Which share of Al replaced by B brings the mean nearest-neighbour distance of AlP (zinc blende) to 2.16 Å, within 0.01 Å? Calculations with PBE, carried out in GPAW 26.7.0, settle this. Runs are possible at 0, 25, 50, 75 and 100 % and at no other setting.

The search starts at 100 %, where the value is 1.97 Å.
With the first run at the edge of the range and its value too low, one side of the range is closed. The next run is at 75 %. Its value is 2.06 Å.
A straight line through the last two runs reaches the target at about 47 %. The nearest available setting is 50 %, and it gives 2.13 Å.
A further step in the same direction is needed. The run at 0 % gives 2.39 Å.
The results at 0 % and 50 % bracket the target. A run at 25 %, which lies between them, yields 2.18 Å.
The search therefore finds no suitable setting. The target of 2.16 Å lies between the results of the adjacent settings 25 % and 50 %. Both lie outside the tolerance. The closer one is 25 %, which yields 2.18 Å. Interpolating linearly between the two gives about 35 %.